I looked for the biaxial strain in the (110) plane at which NbAs (I4_1md) has a density of 7.786 g/cm³, allowing 0.030 g/cm³ either way, and used r2SCAN in VASP 6.6.1 for every run. Runs can be done at -2, -1, 0, +1 and +2 % and at no other setting.

I began with a run at 0 % and got 7.929 g/cm³. The value so far is too high. Since stretching a crystal usually lowers its density, I moved to +1 %, which gave 7.804 g/cm³. Since this lies within the tolerance, no further runs were needed. The search took two runs in total.